## Finding the biaxial strain in the (10-10) plane at which TaW3C2 (P6_3/mmc) reached the mean nearest-neighbour distance we wanted

We wanted to find the biaxial strain in the (10-10) plane at which TaW3C2 (P6_3/mmc) had a mean nearest-neighbour distance of 2.236 Å, give or take 0.002 Å. For that we ran PET-OMat-S in UPET. Only the settings -2.25, -1.5, -0.75 and 0 % are admissible for the calculations.

The first run, at 0 %, gave 2.270 Å. At this point the value was too high. We knew that stretching a crystal usually moves its atoms apart, so we moved to -1.5 %, which gave 2.245 Å. A straight line through the last two runs reached the target at about -2.04 %. The nearest setting available was -2.25 %, and it gave 2.237 Å. That landed within the tolerance, which ended the search.